We looked for a crystal among 16 crystals of three elements whose maximum zone-centre phonon frequency without LO shift is 487.8 cm⁻¹, with a tolerance of 20.0 cm⁻¹. Each candidate was calculated in turn with PBE in the unnamed plane-wave code.

Here are the volumes per atom of all the candidates, as found in earlier calculations.

| candidate | structure | volume per atom (Å³) |
|---|---|---|
| CsCu2Cl3 | Cmcm | 28.606 |
| MgGa2P2 | R-3m | 19.772 |
| Pb5Se3S2 | C2/m | 28.846 |
| TaNb2P3 | Cm | 15.966 |
| In2HgS4 | P-42m | 27.017 |
| In5AsP4 | R3m | 27.055 |
| Zr2CuPt | P4/mmm | 18.189 |
| Ga3Sb2As | Imm2 | 27.805 |
| Sc4GaN5 | R-3m | 11.128 |
| Zn2CdO3 | Cmc2_1 | 13.653 |
| Cd2SnO4 | Pbam | 13.212 |
| AlPt2O4 | spinel | 11.911 |
| TaInS2 | P6_3/mmc | 21.582 |
| Al3InN4 | Pm | 11.872 |
| NiPdSi2 | Pmn2_1 | 13.712 |
| WMoC | I-4m2 | 12.450 |

Our choice was guided by earlier results for crystals of three elements, where those with a larger volume per atom mostly have a lower maximum zone-centre phonon frequency without LO shift.

We started with WMoC, which gives 742.5 cm⁻¹. The result is too high. TaInS2, with a volume per atom of 21.582 Å³, is a candidate with a larger volume per atom, and it gives 382.9 cm⁻¹. The linear estimate from the last two results is a volume per atom of about 18.918 Å³. We chose Zr2CuPt, the nearest of those left at 18.189 Å³, and got 212.1 cm⁻¹. For Zr2CuPt, the result moved away from the target, against the rule of thumb, so the volume per atom is not all that counts. We carried on with the search. Being too low, the result points towards a smaller volume per atom, so Cd2SnO4 is tried next. Its volume per atom is 13.212 Å³, and it yields 566.6 cm⁻¹. A straight line through the last two results puts the target at a volume per atom of about 14.318 Å³. Of the candidates left, NiPdSi2 comes nearest (13.712 Å³), and it gives 416.9 cm⁻¹. The result is too low. Zn2CdO3, with a volume per atom of 13.653 Å³, is a candidate with a smaller volume per atom, and it gives 497.3 cm⁻¹. This matches 487.8 cm⁻¹ within the tolerance, so the search is over.